### Screening crystals of the WC type for a chosen c-axis thermal expansion coefficient at 300 K

A c-axis thermal expansion coefficient at 300 K of 13.03 ×10⁻⁶/K, within 0.40 ×10⁻⁶/K, is sought among 14 crystals of the WC type, calculating the candidates one by one with PET-OMAD-S in UPET 0.3.1. For each candidate the Debye temperature is known from earlier calculations and appears in the following table.

```
candidate  elastic Debye temperature (K)
TaC                                446.3
TiSe                               479.5
WC                                 610.5
LiIr                               315.4
TaN                                543.4
CuIr                               345.1
NbN                                710.8
YTe                                277.2
IrRu                               457.8
MoC                                746.9
WP                                 431.6
WSi                                384.0
TiS                                658.2
CuPt                               297.8
```

For crystals of the WC type, earlier results show that a higher Debye temperature mostly goes with a smaller c-axis thermal expansion coefficient at 300 K, and this guides the choice.

Starting with WSi, the result is -13.89 ×10⁻⁶/K. This result is too low, so a crystal with a lower Debye temperature is taken next: YTe, with a Debye temperature of 277.2 K. It gives 12.86 ×10⁻⁶/K. With this value inside the tolerance, the search is complete after two runs.